### Crystals that contain beryllium screened for refractive index at 589 nm with excitons

The target is a refractive index at 589 nm with excitons of 2.60, within 0.03. The candidates are 14 crystals that contain beryllium. They are calculated one after the other with HSE06+BSE in VASP. Structure relaxation was done separately, with r2SCAN.

For guidance, here is the known mean atomic mass of each candidate:

| candidate | mean atomic mass (u) |
|---|---|
| BeSiN2 (I-42d) | 16.3 |
| BeSe (zinc blende) | 44.0 |
| Zn3BeSe4 (P-43m) | 65.1 |
| Li2BeSnS4 (I-4) | 33.7 |
| Na2BeSnS4 (I-4) | 37.7 |
| BeO (P4_2/mnm) | 12.5 |
| ZnBeS2 (R3m) | 34.6 |
| ZnBe3Se4 (P-43m) | 51.0 |
| BeO (rock salt) | 12.5 |
| MgBeC4 (Cmmm) | 13.6 |
| BeO (wurtzite) | 12.5 |
| BeO (zinc blende) | 12.5 |
| Zn3BeSeS3 (R3m) | 47.5 |
| BeGeN2 (I-42d) | 27.4 |

The choice is guided by earlier results. For crystals that contain beryllium, a higher mean atomic mass mostly means a higher refractive index at 589 nm with excitons.

The first candidate is Li2BeSnS4. Its refractive index at 589 nm with excitons comes out at 2.42.

Too low. Next comes BeSe, whose mean atomic mass is higher at 44.0 u. Its result is 2.58.

This crystal meets the target. No further candidates are needed.